This search sought the pressure giving ZnF2 (rutile) a band gap of 3.40 eV, within 0.01 eV. All runs used PBEsol with GPAW. Runs were possible only at 0, 4, 8 and 16 GPa.

The first run, at 0 GPa, gave 3.38 eV.
An initial value below the target, obtained at the limit of the range, left settings on only one side to try. Next was 8 GPa: 3.42 eV.
The last two results, joined by a straight line, pointed to about 4.0 GPa. The nearest setting was 4 GPa, which gave 3.40 eV.
This was within the tolerance, and the search for 3.40 eV ended after three runs.